### Tuning the mean nearest-neighbour distance of KCl (rock salt) by share of Cl replaced by H

To find the share of Cl replaced by H at which KCl (rock salt) had a mean nearest-neighbour distance of 3.08 Å, within 0.02 Å, a series of PBEsol calculations was run in Quantum ESPRESSO. Only the settings 0, 25, 50, 75 and 100 % were available for the runs.

The first run, at 100 %, gave 2.79 Å. Since the first run was at the limit of the range and gave too low a value, every remaining candidate lay on one side of it. The following run used 75 % and returned 2.93 Å.

Drawing a straight line through the last two results placed the target near 48 %. The closest setting available was 50 %, and it gave 3.02 Å. A straight line through the last two runs reached the target at about 33 %. The nearest available setting was 25 %, which gave 3.07 Å. The result lay within the tolerance of the target, so the search for 3.08 Å was complete after four runs.